Finding the biaxial strain in the (0001) plane that gives RhTe2 (CdI2 type) a target mean nearest-neighbour distance

The task is to find the biaxial strain in the (0001) plane at which RhTe2 (CdI2 type) has a mean nearest-neighbour distance of 2.662 Å, to within 0.002 Å. The calculations use r2SCAN+rVV10 in VASP 6.6.1. Our choice is restricted to -2.4, -1.2, 0, +1.2 and +2.4 %, because these are the only settings at which a run can be done.

Our first calculation is at +2.4 %. It gives 2.667 Å. The current value is too high, and since stretching a crystal usually moves its atoms apart, we choose 0 % for the next run. It yields 2.651 Å.

A straight line through the last two runs reaches the target at about +1.7 %. The nearest setting available is +1.2 %, and it gives 2.659 Å. Here the search ends without a match. The results for +1.2 % and +2.4 % lie on either side of 2.662 Å, and both are outside the tolerance. The better of the two is +1.2 %, at 2.659 Å. Linear interpolation puts the target at about +1.7 %.

The table below lists every run described above, in the order in which it was made.

| strain (%) | mean nearest-neighbour distance (Å) |
|---|---|
| 2.4 | 2.667 |
| 0 | 2.651 |
| 1.2 | 2.659 |